In this example we wanted to know at which biaxial strain in the (001) plane the strain normal to the plane of TaNbAsP (Imm2) reached −0.690 %, within 0.100 %. We answered this with r2SCAN calculations in VASP 6.6.1. We restricted ourselves to -1.5, -0.75, +0.75 and +1.5 %, because no calculations could be carried out at any other setting.

The first run, at −0.75 %, gave 0.729 %.

We were too high at this stage. Since a crystal that is stretched in a plane usually gets thinner across it, we moved to +0.75 %, on the side that should correct this. That run gave −0.683 %.

Since this was close enough to the target of −0.690 %, no further runs were needed.